The question considered here is at which biaxial strain in the (0001) plane the density of TaN (WC type) reaches 14.595 g/cm³, to within 0.020 g/cm³. It is answered by calculations with PBE in Quantum ESPRESSO. It should be understood that results can be obtained solely at -0.5, 0, +0.5 and +1 %.

The first run, at 0 %, gives 14.828 g/cm³. At this stage the result is too high. It is known that stretching a crystal usually lowers its density, and the search therefore moves to +0.5 %, where the value is 14.706 g/cm³.

According to a straight line through the last two points, the target lies at about +0.95 %. Of the available settings, +1 % is nearest. It yields 14.586 g/cm³. This value lies within the tolerance, so no further runs are needed.